## The biaxial strain in the (001) plane at which W4Se3S5 (Pm) attains a prescribed minimum direct gap

The minimum direct gap of W4Se3S5 (Pm) is to be brought to 1.70 eV, within 0.01 eV, by choosing the biaxial strain in the (001) plane. Calculations use HSE06@PBE in GPAW. The crystal structures had been relaxed beforehand with a different method, r2SCAN+D3(BJ). Only the settings 0, +1, +2 and +3 % are available for calculation.

The search starts at +3 %, which gives 1.60 eV.

At the starting setting, which lies at one end of the range, the value came out too low. All remaining candidates lie on one side of this setting. Of these, +2 % was run next. Its result is 1.70 eV. The deviation from 1.70 eV is within the tolerance. In total, the search took two runs.